This section describes a search over 12 crystals that contain mercury. The target is an effective electron mass of 0.105 mₑ, with a tolerance of 0.010 mₑ, and each effective electron mass is computed with LDA in SIESTA 5.4.2, one candidate at a time. From earlier calculations, the band gap of each candidate is already known. The values are listed below.

```json
[
  {"candidate": "CdHgS2 (P-4m2)", "band gap (eV)": 0.3},
  {"candidate": "Zn5Hg3SeS7 (P3m1)", "band gap (eV)": 0.3},
  {"candidate": "BeCd2HgTe4 (Pmm2)", "band gap (eV)": 0.7},
  {"candidate": "Cd2HgF6 (Immm)", "band gap (eV)": 2.1},
  {"candidate": "MgHgS2 (R3m)", "band gap (eV)": 0.8},
  {"candidate": "MgHgTeSe (R3m)", "band gap (eV)": 0.3},
  {"candidate": "Al2HgTe4 (I-4)", "band gap (eV)": 1.2},
  {"candidate": "Cd2HgF6 (C2/m)", "band gap (eV)": 2.1},
  {"candidate": "Zn2HgS3 (R3m)", "band gap (eV)": 0.8},
  {"candidate": "ZnCdHgS3 (P3m1)", "band gap (eV)": 0.6},
  {"candidate": "ZnHgS2 (Cm)", "band gap (eV)": 0.6},
  {"candidate": "MgCdHgTe3 (P3m1)", "band gap (eV)": 0.5}
]
```

To choose among the candidates, we relied on a trend seen in earlier results for crystals that contain mercury: a larger band gap mostly comes with a larger effective electron mass. We start with Cd2HgF6 (Immm), which gives 0.340 mₑ. Too high, so we move to a smaller band gap. The candidate MgHgS2 has 0.8 eV and gives 0.100 mₑ. This is the crystal we were looking for, so the search ends here.